### Finding a prescribed band gap within crystals that contain hafnium

We look among 8 crystals that contain hafnium for one with a band gap of 3.1 eV, within 0.1 eV. The candidates are calculated one after the other with LDA, using VASP 6.6.1. Previous calculations provide the formation energy of each candidate, and the table below gathers them together.

```
candidate            formation energy (eV/atom)
Sr3ZrHf2O9 (P4/mmm)                       -3.73
BaSrHfSnO6 (P4mm)                         -3.22
HfWO5 (Pm)                                -2.97
ZrHf2CN2 (Imm2)                           -1.85
Hf3SnO8 (Amm2)                            -3.46
HfZn2Ga (P4/mmm)                          -0.40
HfNbV2Se8 (P2/m)                          -0.76
HfTaAlN3 (P3m1)                           -1.62
```

For crystals that contain hafnium, previous results indicate that the band gap is mostly smaller where the formation energy is higher. The search makes use of this when choosing the next crystal.

Starting with BaSrHfSnO6, we obtain a band gap of 2.8 eV. Since the value falls short of the target, the next candidate should have a lower formation energy. This is Hf3SnO8, at -3.46 eV/atom, which yields 3.1 eV. This crystal meets the requirement, and the search is complete.